We look among 8 crystals of space group Amm2 that contain oxygen for a formation energy of −2.7409 eV/atom, within 0.0400 eV/atom. The formation energy is computed for a single candidate at a time, using LDA in Quantum ESPRESSO. Past calculations have worked out the mean nearest-neighbour distance for each of these crystals. The table below collects them.

```
candidate  mean nearest-neighbour distance (Å)
Sr2LaNbO6                               2.0696
SrZrO3                                  2.1267
BaSrZr2O6                               2.1843
Sr2ScNbO6                               2.0791
MgZrO3                                  1.9418
BaZr2PbO6                               2.1452
Sr2HfTiO6                               2.0516
ZrGeO3                                  1.9354
```

Earlier results for crystals of space group Amm2 that contain oxygen show a pattern. Those with a larger mean nearest-neighbour distance mostly have a lower formation energy. This guides the choice of the next candidate. First up is BaSrZr2O6, with a formation energy of −3.6556 eV/atom. That falls short. Next is MgZrO3, whose mean nearest-neighbour distance is smaller at 1.9418 Å. The calculation yields −3.0896 eV/atom. To bring the value up, we need a smaller mean nearest-neighbour distance. ZrGeO3 has 1.9354 Å and gives −2.6404 eV/atom. The search ends here without a match. Going by the results so far and the rule behind the search, the wanted crystal should have a mean nearest-neighbour distance between 1.9354 Å and 1.9418 Å. None of the untried candidates falls in that range. The closest result came from ZrGeO3, at −2.6404 eV/atom.